Search among crystals of space group Pc for a target band gap

Which of 11 crystals of space group Pc reaches a band gap of 3.35 eV? A deviation of up to 0.10 eV is accepted. The candidates are calculated one after the other, using SCAN in VASP 6.6.1. The crystal structures had been relaxed with PBE before these calculations. The candidates and their known mean atomic masses are as follows.

| candidate | mean atomic mass (u) |
|---|---|
| Nb2AsP | 72.93 |
| ZrWO4 | 56.51 |
| HfVS4 | 59.61 |
| HfSnS4 | 70.91 |
| ZrTiO4 | 33.85 |
| HfTiS4 | 59.10 |
| HfWO5 | 63.19 |
| ZrHfS4 | 66.33 |
| ZrSnO4 | 45.66 |
| ZrHfO4 | 55.62 |
| PdPtSiGe | 100.55 |

The choice of candidates relies on earlier results for crystals of space group Pc. There, the band gap mostly falls as the mean atomic mass rises. Those with a higher mean atomic mass mostly have a smaller band gap.

1. Run 1: ZrHfS4. Result: 1.10 eV.
2. Since the value is too low, ZrSnO4 follows. Its mean atomic mass of 45.66 u is lower. The calculation gives 3.35 eV.

This is the crystal looked for. The search concludes.